# Search among crystals that contain cadmium by band gap

Calculations with MS2 in GPAW, done for one candidate at a time, are used to find which of 13 crystals that contain cadmium has a band gap of 1.4 eV, within 0.1 eV. For each candidate, earlier calculations provide the mean nearest-neighbour distance:

| candidate | structure | mean nearest-neighbour distance (Å) |
|---|---|---|
| CdSe | zinc blende | 2.6450 |
| Cd2TeSe | P3m1 | 2.6890 |
| Al2CdTe4 | I-4 | 2.6568 |
| MgCdTe2 | P-3m1 | 2.9787 |
| CdTe | zinc blende | 2.8107 |
| AlGaCdTe4 | I-4 | 2.6559 |
| CdSiAs2 | I-42d | 2.4309 |
| CdTe | NiAs type | 3.0112 |
| CdS | zinc blende | 2.5414 |
| CdZnS2 | P-4m2 | 2.3977 |
| CdPd | CsCl type | 2.7818 |
| Cd4TeSeS2 | Cm | 2.5939 |
| ZnCdSeS | R3m | 2.4134 |

Since earlier results for crystals that contain cadmium show a smaller band gap mostly where the mean nearest-neighbour distance is larger, the candidates are chosen with this in mind. For CdSe, the first candidate, the result is 0.9 eV. Too low. Moving to a smaller mean nearest-neighbour distance, the next choice is CdS (2.5414 Å), which yields 1.4 eV. The target of 1.4 eV is met within the tolerance by this crystal, and no further candidates are needed.